## Finding the biaxial strain in the (001) plane at which CoNi3 (Cu3Au type) reaches a target minimum optical phonon frequency

At which biaxial strain in the (001) plane does the minimum optical phonon frequency of CoNi3 (Cu3Au type) reach 189 cm⁻¹, within 2 cm⁻¹? Calculations with PBEsol in the unnamed code answer this. Runs can only be done at 0, +0.8, +1.6 and +2.4 %. Nothing in between is available.

The search begins at +2.4 %, with a result of 177 cm⁻¹.

Run 1 was at an end of the available range. The value was too low. The search continues on the one remaining side. Setting +1.6 % gives 190 cm⁻¹.

This lies within the tolerance, and the search ends.

For exactly 189 cm⁻¹, interpolation between the runs suggests about +1.662 %.